The task is to find the biaxial strain in the (001) plane at which Mo4Se3S5 (Pm) has a band gap of 0.754 eV. A result within 0.005 eV counts. We use LDA in SIESTA 5.4.2. The crystal structures were relaxed beforehand, with PBE+D3(BJ). We can only run the calculation at a fixed set of settings. These are -2.4, -1.6, -0.8 and 0 %.

First try: 0 %. This gives 0.700 eV.
The first run sat at the edge of the available settings. Its result was too low, so every remaining candidate lies on one side. We try -0.8 % and get 0.726 eV.
A linear estimate from the last two runs puts the target near -1.66 %. We take the closest setting we have, -1.6 %. The result is 0.755 eV.
This is close enough to the target of 0.754 eV. We stop here.